Calculations with rigid-ion Morse in LAMMPS 22 Jul 2025 were used to determine the biaxial strain in the (001) plane at which Mg3ZnO4 (C2/m) attains a volume per atom of 9.20 Å³, within 0.03 Å³. Within this study, runs can be made at -3.6, -2.4, -1.2 and 0 % and at no other setting.

The first run, at 0 %, gives 9.41 Å³. At this stage the result was too high. It is known that stretching a crystal usually gives it more volume, so -1.2 % was chosen next, giving 9.26 Å³.

Continuing beyond the previous setting to -2.4 % gives 9.12 Å³. The search ended without a match. Although the target of 9.20 Å³ falls between the results for -2.4 % and -1.2 %, which are adjacent settings, both lie outside the tolerance. Of the two, -1.2 % comes closest (9.26 Å³). A straight line between them reaches the target at roughly -1.7 %.